# Which of the films that contain tellurium has the wanted electron affinity

Goal: an electron affinity of 4.39 eV, within 0.03 eV, among 8 films that contain tellurium. The electron affinity comes from optB88-vdW calculations in CP2K, one candidate at a time. Before these calculations, all structures were relaxed with PBEsol.

Earlier calculations already give the band gap for every candidate. These values are collected in the following table.

<table>
<tr><th>candidate</th><th>crystal structure</th><th>film</th><th>band gap (eV)</th></tr>
<tr><td>HfTeO(11-20)</td><td>P3m1</td><td>8.8 Å</td><td>1.124</td></tr>
<tr><td>TlBiTeSe(11-20)</td><td>R3m</td><td>8.7 Å</td><td>0.809</td></tr>
<tr><td>TaAlTeO3(001)</td><td>–</td><td>10 Å, Te at the surface</td><td>0.202</td></tr>
<tr><td>Ge2Sb2Te5(010)</td><td>Cm</td><td>12.0 Å</td><td>0.346</td></tr>
<tr><td>AgInTe2(11-20)</td><td>R-3m</td><td>4.2 Å</td><td>1.771</td></tr>
<tr><td>K4TeC4S3N4(010)</td><td>–</td><td>13 Å, Te at the surface</td><td>3.554</td></tr>
<tr><td>ZnCd2Te3(010)</td><td>Imm2</td><td>20.2 Å</td><td>1.233</td></tr>
<tr><td>Zn5TeSe2S2(100)</td><td>Imm2</td><td>8.0 Å</td><td>1.472</td></tr>
</table>

For films that contain tellurium, those whose band gap is larger have mostly had an electron affinity that is smaller, according to earlier results. That guides which candidate comes next.

ZnCd2Te3(010) is calculated first and gives 4.00 eV.

Too low, so I pick TlBiTeSe(11-20), whose band gap is smaller at 0.809 eV. Its result is 3.91 eV.

The result for TlBiTeSe(11-20) goes against the guide, so band gap cannot be the only factor. The search continues from here. Since the value is too low, a smaller band gap is needed. TaAlTeO3(001) has 0.202 eV and gives 4.39 eV.

With this, the crystal that meets the target of 4.39 eV is found, and the search ends.